# Searching crystals of space group Pm that contain copper for a target formation energy

Which of 8 crystals of space group Pm that contain copper has a formation energy of -0.243 eV/atom, within 0.020 eV/atom? We calculate the formation energy for one candidate at a time, with PBEsol in SIESTA.

The mean atomic mass of every candidate is already known. The table lists it.

```
candidate    mean atomic mass (u)
InNiCuSb                       90
In2Cu3Ag3                      93
In3Cu5O4                       61
Al2Cu3Ag3                      71
Mg3Cu5O8                       32
NiCu3Ag2Sn2                    88
Ni2Cu3Ag                       69
Cu3Au3Sn2                     127
```

The choice follows a trend seen in earlier results for crystals of space group Pm that contain copper. In these crystals, the formation energy mostly rises with the mean atomic mass. A higher mean atomic mass usually means a higher formation energy.

The search begins with Ni2Cu3Ag. The calculation gives 0.123 eV/atom. That is too high. So the next crystal should have a lower mean atomic mass. We pick Mg3Cu5O8, with 32 u. It gives -1.314 eV/atom. Draw a straight line through the last two points. It reaches the target at a mean atomic mass of roughly 60 u. In3Cu5O4, at 61 u, is the closest match left. It gives -0.417 eV/atom. The search ends here without a match. Going by the results so far and the rule behind the search, the wanted crystal should have a mean atomic mass between 61 u and 69 u. None of the untried candidates falls in that range. The closest result came from In3Cu5O4, at -0.417 eV/atom.